# Target mean nearest-neighbour distance for Mg2GeSnO6 (R3): search over the pressure

For Mg2GeSnO6 (R3), the pressure is to be found at which the mean nearest-neighbour distance comes to 1.968 Å, with a tolerance of 0.001 Å. The runs are done with SevenNet-0 in SevenNet 0.13.0. Runs can be performed at the following settings only: 0, 2, 4 and 8 GPa.

The first run is made at 0 GPa, and 1.979 Å is obtained.

It is known that pressure usually brings the atoms closer together. With the current value too high, the search was therefore moved to 2 GPa, which gave 1.972 Å.

About 3.1 GPa is obtained as a linear estimate from the last two runs. 4 GPa is the nearest setting available, and 1.966 Å is found there.

The search ends without a setting inside the tolerance. Of the two neighbouring settings 2 GPa and 4 GPa, whose results enclose the target of 1.968 Å, the closer one is 4 GPa, at 1.966 Å. Linear interpolation between them places 1.968 Å at about 3.3 GPa.